## Determination of the thickness of a film with (10-10) faces that gives AlCu (R-3m) a specified density of states near the Fermi level

At which thickness of a film with (10-10) faces does the density of states near the Fermi level of AlCu (R-3m) come to 0.462 states/eV per atom, within 0.007 states/eV per atom? Calculations with PBE, performed in VASP 6.6.1, are used to answer this. Calculations are available only at the following settings: 4, 4.8, 5.6 and 6.4 Å.

A first calculation at 4.8 Å yields 0.386 states/eV per atom. Since the result falls short of the target and the direction is not yet known, a further run is made at 6.4 Å, giving 0.318 states/eV per atom. The last step went in the wrong direction, so the next run is made at 4 Å, on the other side. It gives 0.466 states/eV per atom. The result is close enough to the target, and the search stops after three runs.